Finding a wanted band gap among crystals that contain aluminium

In this section I look among 9 crystals that contain aluminium for one whose band gap is 0.990 eV, to within 0.050 eV. Each candidate was calculated in turn with PBEsol+D3, using SIESTA 5.4.2. I did not relax the structures with the method used for the properties but beforehand, with PBEsol.

The candidates and their known mean atomic masses are as follows.

\begin{tabular}{lrr}
\hline
candidate & structure & mean atomic mass (u) \\
\hline
Al2GaIn2P5 & R3m & 50.82 \\
Al2GaIn2N5 & R3m & 42.34 \\
Al2GaInN4 & R3m & 36.82 \\
Al3SbAsP & Imm2 & 51.43 \\
Al2GaIn2Sb5 & R3m & 96.21 \\
InAlN2 & Pm & 42.45 \\
Al2GaIn2As5 & R3m & 72.79 \\
GaAlN2 & P-4m2 & 31.18 \\
AlInCdO4 & R3m & 45.46 \\
\hline
\end{tabular}

In earlier results for crystals that contain aluminium, the mean atomic mass and the band gap have mostly moved in opposite directions, a higher mean atomic mass going with a smaller band gap. I follow this trend in picking the next candidate.

A first calculation, for Al2GaIn2As5, gives 0.282 eV. This is too low, so I turned to a crystal with a lower mean atomic mass: Al2GaIn2P5, whose mean atomic mass is 50.82 u. It gives 1.146 eV. From the last two results, a linear estimate gives a mean atomic mass of about 54.79 u for the target. The candidate left with the closest mean atomic mass is Al3SbAsP (51.43 u), and it gives 1.012 eV. That matches the target of 0.990 eV, and the search among the crystals is complete.